I looked for the pressure at which AlP (zinc blende) has a density of 2.387 g/cm³, allowing 0.006 g/cm³ either way, and used PBE in VASP for every run. Runs can be done at 0, 1.5, 3 and 4.5 GPa and at no other setting.

I began with a run at 4.5 GPa and got 2.423 g/cm³. At this point the result was too high. It is known that pressure raises the density, and that told me which side to search on. The next setting was 3 GPa, with a result of 2.386 g/cm³. Since this lies within the tolerance, no further runs were needed. The search took two runs in total.